**A target maximum zone-centre phonon frequency without LO shift among crystals of two elements**

Which of 11 crystals of two elements has a maximum zone-centre phonon frequency without LO shift of 190 cm⁻¹, within 20 cm⁻¹? We calculate the maximum zone-centre phonon frequency without LO shift with GAM in VASP, one candidate after another.

For each candidate, the mean nearest-neighbour distance is already known from earlier calculations:

```
candidate,mean nearest-neighbour distance (Å)
NbPt (CsCl type),2.82
NbPt2 (I4/mmm),2.78
TaPt (CsCl type),2.81
Sc2S3 (C2/m),2.52
PtSi2 (fluorite),2.48
RuO2 (rutile),1.97
Sc2O3 (C2/m),2.05
NiSi2 (fluorite),2.31
Y2O3 (P-3m1),2.29
MgO2 (Pa-3),1.69
Sc2Se3 (C2/m),2.67
```

Earlier results establish a rule that holds for crystals of two elements: as the mean nearest-neighbour distance rises, the maximum zone-centre phonon frequency without LO shift mostly falls. This rule steers the search.

1. We begin with Sc2Se3, which gives 269 cm⁻¹.
2. Since the result is too high, the next candidate has a larger mean nearest-neighbour distance. We choose NbPt2 (2.78 Å) and obtain 189 cm⁻¹.

With this value within the tolerance, the search has found its crystal after two runs.